The task is to find, among 10 crystals of four elements, a crystal whose formation energy is −1.96 eV/atom to within 0.06 eV/atom. I run PBEsol calculations in GPAW for one candidate after another.

For every candidate I already know the mean atomic mass, as the following table shows.

```
candidate,structure,mean atomic mass (u)
Sc2CrN2O2,P-6m2,29
CdPbSb4O12,P-31m,55
CdAg2SiSe4,Aem2,84
CaCuSnO4,I4mm,41
Ba2CoMoO6,P4/mmm,53
MnCdSeS,R3m,70
Si2SnS5O,P1,39
NbInGe2O8,I-4m2,40
MgZnSn2O4,Cmmm,49
Be3Cd3SeS5,Cm,50
```

Earlier results on crystals of four elements link a higher mean atomic mass to a higher formation energy in most cases, and I rely on that when picking candidates.

1. The first candidate is MnCdSeS. Its formation energy comes out as −0.38 eV/atom.
2. The result lies above the target. Next I take Sc2CrN2O2, with a lower mean atomic mass of 29 u, and obtain −1.94 eV/atom.

So this is the crystal the search was after, and I stop here.